**Which biaxial strain in the (001) plane gives WO3 (ReO3 type) the wanted density**

This search looks for the biaxial strain in the (001) plane at which the density of WO3 (ReO3 type) comes to 7.043 g/cm³, within 0.010 g/cm³, using PBEsol in VASP 6.6.1. Our setup supports runs at -1, -0.5, 0, +0.5 and +1 % only.

A first run at 0 % returns 6.971 g/cm³. Because stretching a crystal usually lowers its density, a result that is too low points to -1 % as the next setting. That run gives 7.102 g/cm³.

The last two runs, joined by a straight line, point to roughly -0.55 %. At -0.5 %, the nearest available setting, the result is 7.036 g/cm³. This lies within the tolerance of the target, so the search ends here.

The table below gives each run in turn, in the order in which it was made.

\begin{tabular}{lr}
\hline
strain (\%) & density (g/cm³) \\
\hline
0 & 6.971 \\
-1 & 7.102 \\
-0.5 & 7.036 \\
\hline
\end{tabular}